# Searching crystals that contain tellurium for a chosen band gap

We look for a band gap of 1.42 eV, within 0.06 eV, among 12 crystals that contain tellurium. Each candidate is calculated separately. The method is TASK, the program GPAW. Before these calculations, all structures had been relaxed with PBE. The known values of the mean atomic mass are these:

```json
[
  {"candidate": "Zn3TeO2", "structure": "Cmc2_1", "mean atomic mass (u)": 59},
  {"candidate": "Al2Cu2TeSe3", "structure": "C2", "mean atomic mass (u)": 68},
  {"candidate": "TlAgTe", "structure": "Pnma", "mean atomic mass (u)": 147},
  {"candidate": "BiSb3Te4Se2", "structure": "Pm", "mean atomic mass (u)": 124},
  {"candidate": "Zn2CdTeSe2", "structure": "P3m1", "mean atomic mass (u)": 88},
  {"candidate": "GaInTe2", "structure": "I222", "mean atomic mass (u)": 110},
  {"candidate": "Ga2Tl2Te3Se", "structure": "Cmcm", "mean atomic mass (u)": 126},
  {"candidate": "ScBiSb2Te4Se2", "structure": "Pm", "mean atomic mass (u)": 117},
  {"candidate": "Be2TeS", "structure": "P-4m2", "mean atomic mass (u)": 44},
  {"candidate": "MgZnCd2Te4", "structure": "I-4", "mean atomic mass (u)": 103},
  {"candidate": "Sc2BiSbTe4Se2", "structure": "Pm", "mean atomic mass (u)": 109},
  {"candidate": "SrTe2", "structure": "Pa-3", "mean atomic mass (u)": 114}
]
```

The mean atomic mass helps us here. In earlier results for crystals that contain tellurium, crystals with a higher mean atomic mass mostly had a smaller band gap.

The search begins with Ga2Tl2Te3Se, which gives 1.53 eV.

This lies above the target. So we move to a higher mean atomic mass. TlAgTe has 147 u and gives 1.43 eV.

The result is close enough to 1.42 eV, and the search stops here.